One at a time, 8 crystals that contain carbon are examined with MACE-MPA-0 in MACE to find a crystal whose longitudinal speed of sound comes to 6.8 km/s, within 0.1 km/s. The mean atomic mass is already known for each candidate and is listed in the following table.

| candidate | structure | mean atomic mass (u) |
|---|---|---|
| GeSn2C | P-4m2 | 80.5 |
| HfMoCN | P-6 | 75.1 |
| Hf2Ti3NbC6 | C2/m | 55.5 |
| Ti3Ta3Al2C4 | P3m1 | 65.7 |
| Si8Ge3C5 | I-4m2 | 31.4 |
| TiNbSiC | R3m | 45.2 |
| Ge7C | P-43m | 65.1 |
| Hf2TiCN2 | I4mm | 74.1 |

Among crystals that contain carbon, previous calculations indicate that a higher mean atomic mass usually goes with a lower longitudinal speed of sound. This trend informs which candidate to examine next.

The search starts with GeSn2C, which gives 4.3 km/s. The result falls short of the target, and the search turns to a lower mean atomic mass. The choice is TiNbSiC, at 45.2 u, which yields 6.8 km/s. With this value close to 6.8 km/s, the search has found its crystal after two runs.